The aim is to find which of 16 crystals that contain gallium has a shear modulus of 39 GPa, within 2 GPa. The shear modulus is calculated with SevenNet-0+D3(BJ) in SevenNet, one candidate at a time. The following table summarizes the mean nearest-neighbour distance of the candidates, as obtained in earlier calculations.

```
candidate,structure,mean nearest-neighbour distance (Å)
Ga3InSe4,Cm,2.4891
AlGa2InSbAs3,R3m,2.5125
Ga4GeSb2Te,Fmm2,2.5438
Ga8Se7S,P3m1,2.4466
Al3Ga4As7,P1,2.4504
MgGa4CdO8,F-43m,2.0194
GaIn3Se2S2,Pm,2.4989
Al2Ga3InN6,P31m,1.9322
Al2Ga2SbAs3,Cm,2.4747
ScGa2Cu3O6,C2/m,1.8953
Al2GaIn4P7,R3m,2.4305
ZnGaTlO4,R3m,2.0220
Ga2In3Sb5,C2,2.7162
AlGa4As5,R3m,2.4551
AlGa3B2P6,Pm,2.1334
YScGaN3,P3m1,2.2439
```

For crystals that contain gallium, earlier results show a general trend: where the mean nearest-neighbour distance is larger, the shear modulus is mostly lower. This trend guides the choice.

The first candidate is Ga2In3Sb5, whose shear modulus comes out as 12 GPa.

Since the result is below the target, a crystal with a smaller mean nearest-neighbour distance is chosen next. This is Al2GaIn4P7, whose mean nearest-neighbour distance is 2.4305 Å, and its result is 26 GPa.

Drawing a straight line through the two most recent results points to a mean nearest-neighbour distance near 2.1652 Å. Among the crystals left, AlGa3B2P6, at 2.1334 Å, is nearest, and its result is 34 GPa.

A straight line through the last two results places the target at a mean nearest-neighbour distance of about 1.9477 Å. Of the remaining candidates, Al2Ga3InN6 comes nearest, with 1.9322 Å, and it gives 90 GPa.

The last two results, joined by a straight line, indicate a mean nearest-neighbour distance of about 2.1154 Å. The next candidate is therefore ZnGaTlO4, whose mean nearest-neighbour distance of 2.0220 Å is closest, and the calculation gives 40 GPa.

That result is within the tolerance, so this is the crystal that was sought.